Search for a given density of states near the Fermi level in crystals of space group Pm that contain antimony

Question: which of 9 crystals of space group Pm that contain antimony has a density of states near the Fermi level of 0.32 states/eV per atom, within 0.02 states/eV per atom? The density of states near the Fermi level is calculated with PBEsol in VASP 6.6.1, one candidate at a time.

Earlier calculations give the mean nearest-neighbour distance of each candidate:

| candidate | mean nearest-neighbour distance (Å) |
|---|---|
| Ga3SbAs3P | 2.4398 |
| Ga2In2SbN3 | 2.1222 |
| AlIn3SbN3 | 2.0370 |
| GaInSb2N4 | 2.0044 |
| AlGa2SbN4 | 1.9451 |
| AlSb3As3P | 2.6225 |
| In4Ag3Sb | 2.8662 |
| Cr2BiSb3 | 2.6625 |
| CrMoBiSb3 | 2.7123 |

Among crystals of space group Pm that contain antimony, those whose mean nearest-neighbour distance is larger have mostly shown a higher density of states near the Fermi level in earlier results. The search uses this as a guide.

Starting with Ga2In2SbN3, the calculated density of states near the Fermi level is 0.13 states/eV per atom. The result is too low. Next comes Ga3SbAs3P, whose mean nearest-neighbour distance is larger (2.4398 Å). It gives 0.17 states/eV per atom. To go up, the next choice is Cr2BiSb3, whose mean nearest-neighbour distance of 2.6625 Å is larger. It gives 0.61 states/eV per atom. Linear estimate: a mean nearest-neighbour distance of about 2.5157 Å. Nearest remaining candidate AlSb3As3P (2.6225 Å), result 0.20 states/eV per atom. Outcome: none. By the search rule and the results so far, the mean nearest-neighbour distance should lie between 2.6225 Å and 2.6625 Å. No remaining candidate has a mean nearest-neighbour distance in that interval. The nearest value came from AlSb3As3P (0.20 states/eV per atom).